The question is which share of O replaced by N brings the lattice parameter a of Mg2SiO4 (P-3m1) to 5.9552 Å, within 0.0010 Å. It is answered by PBEsol calculations carried out with the unnamed plane-wave code. Runs are available at 0, 3.12, 6.25 and 12.5 % and at no intermediate or further settings.

The first run, at 12.5 %, gives 5.9733 Å. With the first run at the edge of the range giving too high a value, the search could only move in one direction. 6.25 % was therefore used next and gave 5.9616 Å. A linear estimate from the last two results gives about 2.8 %. The closest setting that can be used is 3.12 %, and it gives 5.9551 Å. Since this is close enough to 5.9552 Å, the search is complete.